Calculations with MACE-MPA-0+D3(BJ) in MACE 0.3.16 were used to determine the biaxial strain in the (001) plane at which LiInSn2O6 (Pmm2) attains a volume per atom of 13.72 Å³, within 0.01 Å³. Within this study, runs can be made at -1.5, -1, -0.5 and 0 % and at no other setting.

Our initial setting of -1 % gives 13.79 Å³. At this stage the result was too high. It is known that stretching a crystal usually gives it more volume, so -1.5 % was chosen next, giving 13.72 Å³. This lies within the tolerance, and the search for 13.72 Å³ ended after two runs.